We determine, through calculations with PBEsol in Quantum ESPRESSO, the strain along [0001] under uniaxial stress at which the transverse strain of Si4SnC5 (P3m1) equals -0.207 % within 0.020 %. Only the settings -2, -1, +1 and +2 % were available for the calculations, and any answer must be drawn from them.

A first calculation at -1 % gives 0.135 %. The value so far was too high. Because a crystal that is stretched in one direction usually shrinks across it, the next run used +1 %, which gave -0.113 %. The straight line through the two latest points crosses the target at about +1.8 %, and the nearest available setting, +2 %, yields -0.217 %. That is close enough to the target of -0.207 %, and the search is complete after three runs.